Which of these 10 crystals of space group Cmmm has a density of 2.69 g/cm³, within 0.30 g/cm³? We find out by calculating density for one candidate after another with PET-OMat-S in UPET. What we do know up front is the mean atomic mass of every candidate:

```
candidate	mean atomic mass (u)
Hf3WO8	70.6
Ir3RuO8	67.1
Hf3Nb2WN6	82.4
NiPtRu2	114.0
Ti3MoN4	36.9
Ca2NiH4	20.4
YNbO4	41.0
ZrTiNb2B8	34.3
MoTeO4	47.9
CoNi2RuSi8	41.8
```

Earlier results for crystals of space group Cmmm show that those with a higher mean atomic mass mostly have a higher density. We can use that to guide the choice.

Our first calculation is for Ti3MoN4, and it gives 6.31 g/cm³.

Too high. Next is Ca2NiH4, whose mean atomic mass is lower at 20.4 u, and it gives 2.70 g/cm³.

This one meets the target of 2.69 g/cm³ within the tolerance, which makes it the crystal we were after.